We want to find the isotropic strain at which CsPbBr3 (cubic perovskite) has a shortest interatomic distance of 2.92 Å, to within 0.01 Å, using LDA calculations in the unnamed code. Calculations are available only at the following settings: 0, +0.6, +1.2, +1.8, +2.4 and +3 %.

We begin at 0 % and obtain 2.88 Å. With the result too low, we can rely on a simple physical fact: stretching the lattice lengthens the bonds. The setting that this suggests next is +1.8 %, and it gives 2.94 Å. The last two runs, joined by a straight line, suggest about +1.20 %. We therefore try +1.2 %, the nearest available setting, which gives 2.92 Å. That is close enough to the target of 2.92 Å, and the search stops.